The target is a transverse speed of sound of 2.302 km/s within 0.090 km/s. Candidates are 17 crystals of space group R-3, calculated successively with PET-OMAD-S in UPET 0.3.1.

Each candidate's mean atomic mass is available beforehand:

```
candidate	mean atomic mass (u)
Na2MoSiO6	27
LiPF6	19
LiTaO3	47
NaSbO3	39
Li2TaNbO6	38
Zr3SnO8	43
MgGeO3	29
Li2NbSbO6	32
MgGeSe3	67
Mg6WSeO12	30
CaTiO3	27
Mg6WSO12	28
NbAl10W	46
ZrSn3O8	48
MgTiSe3	62
MgGeS3	39
CdSnO3	56
```

Guided by earlier results, in which crystals of space group R-3 with a higher mean atomic mass mostly show a lower transverse speed of sound, the search proceeds accordingly.

1. The calculation begins with CaTiO3 and yields 4.040 km/s.
2. Since the value lies above the target, we turn to ZrSn3O8, whose mean atomic mass is higher at 48 u. It gives 3.655 km/s.
3. This is too high, so a crystal with a higher mean atomic mass follows: MgGeSe3 (67 u), giving 2.097 km/s.
4. Joining the last two results by a straight line gives a mean atomic mass of about 64 u for the target. MgTiSe3, with 62 u, is nearest and gives 2.325 km/s.

With this result, the crystal matching 2.302 km/s is found.